Using r2SCAN+D3(BJ) in GPAW, we calculate the ionisation energy of 12 films with (11-20) faces one by one until we find an ionisation energy of 5.83 eV within 0.05 eV. Keep in mind that the geometries come from a PBE relaxation carried out beforehand. From earlier calculations we have the following values of band gap for the candidates.

```
candidate            crystal structure                     film  band gap (eV)
GaInAsP(11-20)                    P3m1                    4.1 Å            2.2
InN(11-20)                    wurtzite                    9.0 Å            0.6
Cd2AsCl(11-20)                    P3m1                    4.5 Å            2.1
Al5Ga5As6P4(11-20)                   –   10 Å, P at the surface            1.2
AlB2AsP2(11-20)                   P3m1                    8.7 Å            0.8
AlH3(11-20)                       R-3c                    4.5 Å            3.6
SiC(11-20)                    wurtzite          9.3 Å, H-capped            3.3
Al5Ga5Sb4As6(11-20)                  –  10 Å, Sb at the surface            0.6
ZnCdTe2(11-20)                     R3m                    9.0 Å            1.9
GaAlAs2(11-20)                       –  10 Å, As at the surface            1.1
LiGaSe2(11-20)                     R3m                   12.2 Å            1.3
Ga2S3(11-20)                      R-3c                    6.2 Å            1.6
```

Previous results for films with (11-20) faces indicate that the ionisation energy is mostly higher when the band gap is larger. That helps us choose among the candidates.

1. The first candidate is AlB2AsP2(11-20), and its ionisation energy comes out as 5.33 eV.
2. The result is below target, so Ga2S3(11-20), with a larger band gap of 1.6 eV, is next. It gives 6.46 eV.
3. A straight line through the last two results puts the target at a band gap of about 1.2 eV. Of the crystals left, Al5Ga5As6P4(11-20) comes nearest (1.2 eV), and it gives 5.55 eV.
4. Drawing a straight line through the last two results, we expect the target at a band gap of roughly 1.3 eV. We take LiGaSe2(11-20) (1.3 eV) and obtain 5.85 eV.

We have found the crystal we were looking for, after four runs.